The task is to find, among 8 crystals of space group Cmc2_1 that contain oxygen, one whose minimum direct gap is 6.6 eV to within 0.1 eV. Each candidate is calculated separately with mBJ in VASP 6.6.1. The structures used here come from an earlier relaxation with PBE.

For all candidates, the mean atomic mass is known in advance:

```
candidate  mean atomic mass (u)
Rb2PbO3                    71.0
ZnGeO2                     42.5
Bi2SiO5                    65.8
ScTaO4                     48.3
TaAlO4                     45.3
Si2N2O                     20.0
Sc2HfGeO7                  41.2
GePbO2                     78.0
```

The choice is guided by earlier results for crystals of space group Cmc2_1 that contain oxygen, in which a higher mean atomic mass mostly comes with a smaller minimum direct gap. We begin with GePbO2. Its minimum direct gap comes out as 2.6 eV. Too low. A lower mean atomic mass should help, so the next candidate is Si2N2O, with a mean atomic mass of 20.0 u. It gives 6.6 eV. Since this result lies within the tolerance, this crystal is the one sought.